Calculations with LDA in SIESTA 5.4.2 show at which biaxial strain in the (001) plane the density of TiMo3N2 (Imm2) comes to 8.838 g/cm³, within 0.020 g/cm³. The calculations can be done at -1, 0, +1 and +2 % only.

A first run at 0 % gives 8.740 g/cm³. The current result is too low. Because stretching a crystal usually lowers its density, the search turned to -1 %, which gave 8.850 g/cm³. This is close enough to the target of 8.838 g/cm³. The search stops here.